## Finding the right biaxial strain in the (001) plane for a target volume per atom in Ti3W3C5 (Cm)

Using PBEsol in the unnamed plane-wave code, I looked for the biaxial strain in the (001) plane at which the volume per atom of Ti3W3C5 (Cm) equals 10.81 Å³ to within 0.02 Å³. Only the following settings could be computed: 0, +0.8, +1.6 and +2.4 %.

At +2.4 %, the result is 11.18 Å³.

So far the value was too high. It is well established that stretching a crystal usually gives it more volume, so the next setting to try was +0.8 %, and it gave 10.93 Å³.

A straight line through the last two runs reaches the target at about +0.03 %. The nearest setting available is 0 %, and it gives 10.82 Å³.

This falls within the tolerance, and I stopped there.